At what pressure is the density of Mo4SeS7 (P3m1) equal to 5.41 g/cm³, within 0.02 g/cm³? We settle this with PBE+D3(BJ) calculations in VASP 6.6.1. Keep in mind that the runs are limited to 0, 1, 2, 3 and 4 GPa.

The first run, at 1 GPa, gives 5.52 g/cm³. We are too high at the moment. Recall that pressure raises the density. Following that, we try 0 GPa next, which gives 5.42 g/cm³. This is within the tolerance, and no further runs are needed.